## Finding the biaxial strain in the (0001) plane that gives Ga3Pt2 (P-3m1) a chosen c-axis product of resistivity and mean free path

For Ga3Pt2 (P-3m1), the c-axis product of resistivity and mean free path depends on the biaxial strain in the (0001) plane. We look for the setting that gives 25.883 ×10⁻¹⁶ Ω m², within 0.300 ×10⁻¹⁶ Ω m², using r2SCAN in the unnamed plane-wave code. Runs can only be made at -0.75, 0, +0.75 and +1.5 %.

At -0.75 %, the starting point, the value comes out as 28.467 ×10⁻¹⁶ Ω m².

The first setting tried was the outermost one available. The value it produced was too high. Only one direction is left open. The next run uses +0.75 % and returns 22.483 ×10⁻¹⁶ Ω m².

The last two runs define a straight line. It meets the target at about -0.10 %, so we take the nearest setting, 0 %. The result is 25.804 ×10⁻¹⁶ Ω m².

At 0 % we obtain 25.804 ×10⁻¹⁶ Ω m², and the target is met. In total the search took three runs.

For reference, all of these runs are collected in the table that follows. They appear in the order in which they were carried out.

```json
[
  {"strain (%)": -0.75, "c-axis product of resistivity and mean free path (×10⁻¹⁶ Ω m²)": 28.467},
  {"strain (%)": 0.75, "c-axis product of resistivity and mean free path (×10⁻¹⁶ Ω m²)": 22.483},
  {"strain (%)": 0, "c-axis product of resistivity and mean free path (×10⁻¹⁶ Ω m²)": 25.804}
]
```